The goal: among 10 crystals of space group Cm, find a band gap of 0.25 eV. Within 0.03 eV is fine. The band gap comes from LDA, run in CP2K 2026.2, candidate by candidate. The geometries here were relaxed with r2SCAN first. These calculations used them as they were. Here's the mean atomic mass of each candidate. That part is known already.

| candidate | mean atomic mass (u) |
|---|---|
| ScAl2B5P8 | 25.05 |
| GaIn3Te3Se | 109.49 |
| ScAl2B5As8 | 47.02 |
| Si4Ge4SnC | 53.36 |
| SiGe7Sn2 | 77.39 |
| MgZn4S2O3 | 39.79 |
| Ge2BiSbS5 | 70.70 |
| MgCu7O8 | 37.32 |
| Ga6Sb3As2P | 80.37 |
| ScAl2B5N8 | 16.56 |

Earlier results on crystals of space group Cm tell us something. Mean atomic masses and band gaps mostly move in opposite directions there. A higher mean atomic mass points to a smaller band gap. That guides the search.

For GaIn3Te3Se, the band gap is 0.00 eV. That's our starting point.

Too low. So next we want a lower mean atomic mass. That's Ga6Sb3As2P, at 80.37 u. It gives 0.00 eV.

The value is too low, so we move to a lower mean atomic mass. We take Ge2BiSbS5 (70.70 u) and get 0.25 eV.

Good. This is the crystal we wanted.